Goal: find the biaxial strain in the (0001) plane that gives Ti3Nb2C2N3 (R3m) a density of 6.250 g/cm³, to within 0.009 g/cm³. Method: PBE in Quantum ESPRESSO 7.5. The available settings are 0, +0.75, +1.5 and +2.25 %. No other values can be run.

First run: 0 %. Result: 6.371 g/cm³. So far the value is too high. Physics helps here: stretching a crystal usually lowers its density. The next run therefore uses +0.75 % and gives 6.313 g/cm³.

The linear estimate from the last two runs is about +1.56 %. We take +1.5 %, the closest available setting. The result is 6.255 g/cm³. The tolerance is met, and no further run is needed.

Table of runs, in the order made:

```
strain (%)  density (g/cm³)
0                     6.371
0.75                  6.313
1.5                   6.255
```